Target: density of GeSnO4 (Cmmm) equal to 6.58 g/cm³, tolerance 0.01 g/cm³. Variable: biaxial strain in the (001) plane. Method: rigid-ion Morse. Program: LAMMPS. Runs are available only at the following settings: -0.75, 0, +0.75 and +1.5 %.

The initial calculation at +1.5 % yields 6.51 g/cm³.

As stretching a crystal usually lowers its density, a value that is too low indicates on which side to continue. The next run uses +0.75 % and yields 6.58 g/cm³.

This meets the target within the tolerance, which concludes the search.